This section describes how I searched 12 crystals that contain copper for a mean nearest-neighbour distance of 2.6662 Å (within 0.0300 Å), computing the mean nearest-neighbour distance for each candidate in turn with LDA in CP2K 2026.2.

The following table lists the mean atomic mass of each candidate, which was known before the search.

| candidate | structure | mean atomic mass (u) |
|---|---|---|
| KYCu2O4 | Amm2 | 39.9 |
| Cr2AlCuTe6 | R3 | 96.0 |
| Cr2AlCuS6 | R3 | 38.7 |
| AlCuO2 | P6_3/mmc | 30.6 |
| Al2NiCu4Ag | Pm | 59.3 |
| CuScO2 | P-6m2 | 35.1 |
| CuPS | Pnma | 42.2 |
| Cu2O | antifluorite | 47.7 |
| GaCuO2 | P4mm | 41.3 |
| Ga2CuPSe2 | I-4m2 | 65.3 |
| Y2MgNiCu | Cmmm | 64.9 |
| GaCuTeS | Cc | 73.2 |

Earlier results for crystals that contain copper show that those with a higher mean atomic mass mostly have a larger mean nearest-neighbour distance. I used this to guide the choice of the next candidate. The first candidate is Cu2O, whose mean nearest-neighbour distance comes out as 2.1761 Å. The value is below the target. Moving to a higher mean atomic mass, I calculated GaCuTeS, whose mean atomic mass is 73.2 u, and found 2.3364 Å. To raise the result, I turned to Cr2AlCuTe6, which has a higher mean atomic mass of 96.0 u. Its result is 2.6700 Å. With this result, the crystal meets the target value 2.6662 Å, and no further candidates were needed.